Crystals of space group P31m that contain nitrogen: identification of a crystal with a specified effective electron mass

Target: an effective electron mass of 0.107 mₑ within 0.010 mₑ, among 10 crystals of space group P31m that contain nitrogen. Each candidate was calculated individually with PBE using VASP.

The table below lists the band gap of each candidate as known from earlier calculations.

| candidate | band gap (eV) |
|---|---|
| Al5GaN6 | 3.622 |
| Y3Sc2Al6InN12 | 1.972 |
| Sc3GaIn2N6 | 1.501 |
| Al2GaIn3N6 | 0.695 |
| Sc5AlN6 | 0.751 |
| Mg3Si2SnN6 | 0.395 |
| AlGa2In3N6 | 0.476 |
| Y3ScAl6In2N12 | 1.795 |
| ScAl5N6 | 3.883 |
| Ga6P5N | 0.569 |

The choice of candidates relied on earlier results for crystals of space group P31m that contain nitrogen, in which the effective electron mass is mostly larger where the band gap is larger. Starting with ScAl5N6, the effective electron mass comes out as 1.102 mₑ. The value lies above the target. AlGa2In3N6, whose band gap is smaller at 0.476 eV, was calculated next and gives 0.079 mₑ. Linear estimate: a band gap of about 0.569 eV. Nearest remaining candidate: Ga6P5N, with 0.569 eV. Result: 0.106 mₑ. With this result within the tolerance, the search is complete. It required three runs.